# Which of the crystals of space group Cm has the required density

The aim is to find, among 10 crystals of space group Cm, one with a density of 5.0 g/cm³ to within 0.1 g/cm³. Each candidate was calculated in turn with GFN1-xTB in tblite 0.8.0. The table lists the known mean atomic mass of every candidate.

```
candidate    mean atomic mass (u)
AlB5PN5                     15.17
Si4SnC5                     29.11
In6As5P                     91.21
Al2Ga3InAs6                 68.96
SiGeC                       37.58
Nb5TeSeS2                   81.69
B3AsN2                      22.56
B4AsP3                      26.39
Al2In3P5                    55.33
Al3Ga3As4P2                 54.31
```

Among earlier results for crystals of space group Cm, those with a higher mean atomic mass mostly have a higher density, which guides the choice here.

The search starts with In6As5P, giving 5.4 g/cm³.

Above the target, hence a lower mean atomic mass: Al2Ga3InAs6, with 68.96 u, gives 4.9 g/cm³.

This crystal matches the target of 5.0 g/cm³, and the search stops.